Here the question is which of 9 crystals that contain ruthenium has a density of states near the Fermi level of 0.690 states/eV per atom, within 0.030 states/eV per atom. To answer it, I calculate the density of states near the Fermi level with PBE in VASP, one crystal at a time. I start from the mean nearest-neighbour distance of each candidate, known from earlier calculations:

```
candidate          mean nearest-neighbour distance (Å)
Pt2RuTe6 (C2/m)                                  2.676
NiRuBi2 (P-3m1)                                  2.753
Al2RuBiO6 (R3)                                   1.952
Ru2Ge3 (P-3m1)                                   2.555
Co2AgRu (P3m1)                                   2.513
ZrRuPb2O6 (P4mm)                                 2.134
TaZn2Ru (Heusler)                                2.672
RuW (P4/mmm)                                     2.757
RuB4 (Pnnm)                                      1.803
```

Earlier results on crystals that contain ruthenium link a larger mean nearest-neighbour distance to a higher density of states near the Fermi level in most cases, and I rely on that when picking candidates.

1. I start with Pt2RuTe6, whose density of states near the Fermi level comes out as 0.456 states/eV per atom.
2. Since the value is too low, I choose a crystal with a larger mean nearest-neighbour distance, namely RuW at 2.757 Å. Its result is 0.990 states/eV per atom.
3. That is too high, so I turn to a crystal with a smaller mean nearest-neighbour distance: NiRuBi2, whose mean nearest-neighbour distance is 2.753 Å. It gives 0.711 states/eV per atom.

With this crystal I have found the one with 0.690 states/eV per atom, after three runs in all.